At which pressure does the mean nearest-neighbour distance of FePb2BiO6 (Fm-3m) reach 2.171 Å, within 0.002 Å? Calculations with MACE-MPA-0 in MACE can answer this. Runs were possible at a fixed set of settings only. These were 0, 2.5, 5 and 7.5 GPa.

We start at 0 GPa. The result is 2.205 Å. The search tries 2.5 GPa next and gets 2.192 Å. The reason for this choice is simple. The value was too high, and pressure usually brings the atoms closer together. A linear estimate puts the target at roughly 6.5 GPa. We try 7.5 GPa, the nearest setting, and get 2.170 Å. That is within the tolerance, and the search ends.